Suppose we need a crystal with an ionisation energy of 8.21 eV, within 0.10 eV, from a set of 9 films that contain lead. Calculations with HSE06@PBE in GPAW are done for one candidate after another. These calculations start from structures previously relaxed with PBE. For each candidate the band gap is already known from earlier calculations. These values are collected below.

```json
[
  {"candidate": "Pb2SeS(110)", "crystal structure": "P4mm", "film": "12.3 Å", "band gap (eV)": 1.7},
  {"candidate": "Pb3TeSeS(010)", "crystal structure": "Imm2", "film": "9.5 Å", "band gap (eV)": 1.2},
  {"candidate": "CaPbB4C4(100)", "crystal structure": "I422", "film": "10.8 Å", "band gap (eV)": 1.0},
  {"candidate": "WPbO4(001)", "crystal structure": "I4_1/a", "film": "9.2 Å", "band gap (eV)": 4.7},
  {"candidate": "BaPbCl4(110)", "crystal structure": "–", "film": "10 Å, Pb at the surface", "band gap (eV)": 4.8},
  {"candidate": "SnPbTeS(11-20)", "crystal structure": "R3m", "film": "4.4 Å", "band gap (eV)": 1.8},
  {"candidate": "PbSbAsO6(11-20)", "crystal structure": "P312", "film": "7.8 Å", "band gap (eV)": 4.0},
  {"candidate": "PbSe(001)", "crystal structure": "rock salt", "film": "18.6 Å", "band gap (eV)": 1.2},
  {"candidate": "K2Pb2SbP(11-20)", "crystal structure": "P3m1", "film": "6.7 Å", "band gap (eV)": 0.8}
]
```

In earlier results for films that contain lead, the band gap and the ionisation energy mostly rise together, those with a larger band gap having a higher ionisation energy. We follow this trend in choosing. Starting with PbSe(001), we obtain 4.78 eV. The result is too low. Following the rule of thumb, we pick WPbO4(001), which has a larger band gap of 4.7 eV, and obtain 8.15 eV. This settles the question: WPbO4(001) gives 8.15 eV, close enough to 8.21 eV, after two runs.